This section concerns the biaxial strain in the (001) plane needed for the Fermi velocity of NiSe (rock salt) to reach 6.96 ×10⁵ m/s, within a tolerance of 0.01 ×10⁵ m/s. I ran PBEsol calculations in Elk at successive settings. Calculations can be carried out only at the following settings: 0, +0.5, +1 and +1.5 %.

My first run used +1.5 % and gave a value of 6.89 ×10⁵ m/s.

My first run, at an end of the range of settings, fell short of the target. With every remaining setting on one side of it, I continued with +1 % and obtained 6.96 ×10⁵ m/s. This lies within the tolerance around the target of 6.96 ×10⁵ m/s, so I ended the search after two runs.